For GaSb (wurtzite), the thickness of a film with (10-10) faces is adjusted until the minimum direct gap comes to 1.624 eV, within 0.060 eV. The minimum direct gap is calculated with LDA in SIESTA 5.4.2. The crystal structures were relaxed with r2SCAN before these calculations. Runs are available only at 3.7, 7.5, 11.2 and 14.9 Å.

Starting at 11.2 Å, the calculation gives 0.696 eV. The value falls short of the target. With only one run the direction is unclear. At 7.5 Å, the second run gives 0.741 eV. The value moved toward the target but fell short. So the next run goes further, to 3.7 Å. It gives 1.592 eV. This is within the tolerance of the target, so the search stops.

All runs are listed below in the order they were made.

```
thickness (Å),minimum direct gap (eV)
11.2,0.696
7.5,0.741
3.7,1.592
```